Which of 12 films with (11-20) faces has an electron affinity of 2.230 eV, to within 0.060 eV? Each candidate is calculated in turn with HSEsol in VASP. These calculations start from structures that had already been relaxed with PBE.

Previously calculated values of the band gap are as follows for each candidate.

```
candidate,crystal structure,film,band gap (eV)
SiGe(11-20),P-3m1,"5.9 Å, H-capped",2.6
Pb2TeSe(11-20),R-3m,4.5 Å,1.9
CaGa2P2(11-20),P6_3/mmc,7.7 Å,0.6
Si2Ge(11-20),P3m1,"3.9 Å, H-capped",2.8
B2SbAs(11-20),P3m1,7.1 Å,1.4
HgZnTe2(11-20),P3m1,6.8 Å,2.1
BN(11-20),wurtzite,12.8 Å,5.4
AlInSbP(11-20),P3m1,6.5 Å,1.4
SnPbTeS(11-20),R3m,8.8 Å,1.4
GeTe(11-20),R3m,8.5 Å,1.0
Cd2TeSe(11-20),P3m1,11.3 Å,1.9
AlGaSbAs(11-20),P3m1,6.3 Å,1.0
```

Earlier results for films with (11-20) faces show that those with a larger band gap mostly have a smaller electron affinity, which guides the choice of candidate.

1. The search starts with Pb2TeSe(11-20), which gives 3.426 eV.
2. Since this lies above the target, the next candidate is BN(11-20), with a larger band gap of 5.4 eV. It gives 2.222 eV.

That matches the target of 2.230 eV, and the search stops after two runs.